**Search over the biaxial strain in the (001) plane for a target strain normal to the plane in Fe3CoNi4Pd4 (Pmm2)**

The target is a strain normal to the plane of 0.703 % ± 0.200 % for Fe3CoNi4Pd4 (Pmm2). The biaxial strain in the (001) plane is varied and each setting is evaluated with PBEsol in the unnamed code. Calculations are available only at the following settings: -1.6, -0.8, +0.8 and +1.6 %.

The first run, at +1.6 %, gives -1.789 %. It is known that a crystal that is stretched in a plane usually gets thinner across it. As the value so far is too low, the search moves to -0.8 %, which gives 0.833 %. This agrees with the target within the tolerance. The search ends after two runs.